Runs with PBEsol in SIESTA were carried out on KNbO3 (cubic perovskite) to find the biaxial strain in the (001) plane that gives a mean nearest-neighbour distance of 2.177 Å, within 0.001 Å. For this question, results can be obtained at 0, +0.75, +1.5 and +2.25 % only.

A first run was made at 0 %, giving 2.161 Å.

The value obtained so far is too low. Since stretching a crystal usually moves its atoms apart, the next run is made with +0.75 %, which gives 2.166 Å.

A straight line through the last two runs reaches the target at about +2.40 %. The nearest available setting, +2.25 %, was run next and gave 2.177 Å.

As the target is reached within the tolerance, the search is stopped. Three runs were made in all.